The task is to find which of 14 crystals of three elements has a Debye temperature of 774 K, within 20 K. The Debye temperature is calculated for one candidate at a time, with PET-OMat-S in UPET. Earlier calculations give the mean nearest-neighbour distance of each candidate. The table lists them.

```
candidate  structure  mean nearest-neighbour distance (Å)
WMoB            P3m1                                 2.17
Hg5Te4Se         R3m                                 2.83
TaV2N3         P-6m2                                 2.11
TiCo2Si2      I4/mmm                                 2.34
MgCdS2         P-4m2                                 2.50
Ti4NiP        P4/mcc                                 2.53
MnRhS4        P2_1/c                                 2.26
ZnCo2Te4      spinel                                 2.60
Ge3Pb4C         Amm2                                 2.57
NaLiPd6         C2/m                                 2.73
Y3In4N7         C2/m                                 2.37
In12FeOs3       Amm2                                 2.67
Ta8Ni3Pt        P422                                 2.57
CoNi7Si4       P-3m1                                 2.33
```

Earlier results for crystals of three elements show a trend. Those with a larger mean nearest-neighbour distance mostly have a lower Debye temperature. This guides the choice. The rule applies only to crystals of three elements.

A first calculation for MnRhS4 gives 641 K. This lies below the target. The search moves to a smaller mean nearest-neighbour distance. The candidate is TaV2N3 (2.11 Å), and it gives 773 K. The match is found. The search ends here, after two runs.